Exercise: which of 9 crystals of space group C2/m has a minimum direct gap of 3.13 eV, within 0.20 eV? The minimum direct gap is calculated one candidate at a time with LAK in VASP. Before the calculations, each structure was relaxed using PBEsol. Each candidate's mean atomic mass, known in advance, is given below.

<table>
<tr><th>candidate</th><th>mean atomic mass (u)</th></tr>
<tr><td>Mg3CdF8</td><td>28.11</td></tr>
<tr><td>AgPS3</td><td>47.00</td></tr>
<tr><td>TaAlO4</td><td>45.32</td></tr>
<tr><td>CdPb5Te6</td><td>159.50</td></tr>
<tr><td>Pb6Te3Se2S</td><td>151.33</td></tr>
<tr><td>V2CdO6</td><td>34.48</td></tr>
<tr><td>MgV2O6</td><td>24.69</td></tr>
<tr><td>GaInO3</td><td>46.51</td></tr>
<tr><td>Mg4ZrGeO8</td><td>27.79</td></tr>
</table>

Among crystals of space group C2/m, a higher mean atomic mass mostly goes with a smaller minimum direct gap, according to earlier results. The search uses this rule.

The first run concerns Mg3CdF8 and gives 6.12 eV. The value exceeds the target, so the choice moves to a higher mean atomic mass. Pb6Te3Se2S (151.33 u) gives 1.07 eV. This is too low, so a crystal with a lower mean atomic mass is tried next: AgPS3, whose mean atomic mass is 47.00 u. It gives 2.00 eV. The result falls short of the target. We therefore choose V2CdO6, whose mean atomic mass is lower (34.48 u), and obtain 3.00 eV. The condition is satisfied, and the search is complete after four runs.